### Density of states near the Fermi level across crystals that contain iron: searching for a target value

To find which of 14 crystals that contain iron has a density of states near the Fermi level of 0.373 states/eV per atom within 0.030 states/eV per atom, I calculated the density of states near the Fermi level for one candidate at a time with MS2 in GPAW. Before these calculations, the structures had been relaxed with a different method, PBE. Here are the candidates with their mean atomic mass, which is known beforehand.

```
candidate,structure,mean atomic mass (u)
FeCo,CsCl type,57.39
AlFe3,Fm-3m,48.63
MnFe,CsCl type,55.39
FeTe,NiAs type,91.72
Fe3Si,Fm-3m,48.91
Fe3Ge,Fm-3m,60.04
AlFe2B2,Cmmm,32.06
FePd,CsCl type,81.13
GaFe3,Fm-3m,59.31
FeS,NiAs type,43.95
ScFeGe,P-62m,57.81
FeSe,NiAs type,67.41
SrCaZrFeO6,F-43m,37.08
FeRh,CsCl type,79.38
```

For crystals that contain iron, previous results suggest that the mean atomic mass and the density of states near the Fermi level tend to rise together. So a candidate with a higher mean atomic mass is likely to have a higher density of states near the Fermi level as well.

Starting with Fe3Ge, the result is 0.842 states/eV per atom. To bring the value down, the next candidate needs a lower mean atomic mass. That is AlFe2B2, with 32.06 u, which gives 0.199 states/eV per atom. Fitting a straight line to the last two results gives a mean atomic mass of about 39.63 u. The remaining candidate closest to that is SrCaZrFeO6 (37.08 u), and it comes out at 0.361 states/eV per atom. So this crystal is the one, found after three runs.